# The biaxial strain in the (11-20) plane at which K3I2Cl (P-3m1) attains a specified strain normal to the plane

The aim is to find the biaxial strain in the (11-20) plane at which K3I2Cl (P-3m1) attains a strain normal to the plane of -0.9 % (tolerance 0.2 %). Calculations with r2SCAN in the unnamed code are used to answer this. Calculations are available only at the following settings: -2.4, -1.2, +1.2 and +2.4 %.

The first run, at +2.4 %, gives -1.8 %. At this stage the result is too low. It is known that a crystal that is stretched in a plane usually gets thinner across it. The search therefore moves to -1.2 %, where the value is 1.0 %. A linear estimate from the last two results places the target near +1.2 %. At +1.2 %, the closest setting available, the value is -0.9 %. This lies within the tolerance, and the search ends here.

The runs described above are collected in the table that follows, ordered as they were performed.

```
strain (%)	normal strain (%)
2.4	-1.8
-1.2	1.0
1.2	-0.9
```